The task is to find which of 11 crystals that contain germanium has a maximum zone-centre phonon frequency without LO shift of 187.38 cm⁻¹, within 30.00 cm⁻¹. We calculate the maximum zone-centre phonon frequency without LO shift for one candidate at a time with rev-vdW-DF2 in Quantum ESPRESSO 7.5. Here are the volumes per atom of the candidates, all from earlier calculations.

| candidate | volume per atom (Å³) |
|---|---|
| GePbC2 (P-6m2) | 18.22 |
| GeSnO2 (P4/nmm) | 16.05 |
| Sc2Ge2O5 (P-3m1) | 13.04 |
| GeS (Pnma) | 20.91 |
| GeTe (R3m) | 27.51 |
| Ge2TeSe (Pmc2_1) | 26.03 |
| GeC (P6_3/mmc) | 16.16 |
| GeSnC2 (P-6m2) | 17.49 |
| GeSn2Se6 (P-31m) | 25.38 |
| GeO (P4/nmm) | 14.25 |
| In2Ge2O5 (P-3m1) | 13.57 |

We can use a trend from earlier results here. For crystals that contain germanium, those with a larger volume per atom mostly have a lower maximum zone-centre phonon frequency without LO shift. We start with GePbC2, which gives 768.94 cm⁻¹. We are above the target. The next crystal, GeTe, has a larger volume per atom (27.51 Å³) and gives 132.65 cm⁻¹. A straight line through the last two results puts the target at a volume per atom of about 26.71 Å³. Among the remaining candidates, Ge2TeSe comes nearest (26.03 Å³), and it gives 204.88 cm⁻¹. We found it: Ge2TeSe comes out at 204.88 cm⁻¹, within tolerance, after three runs.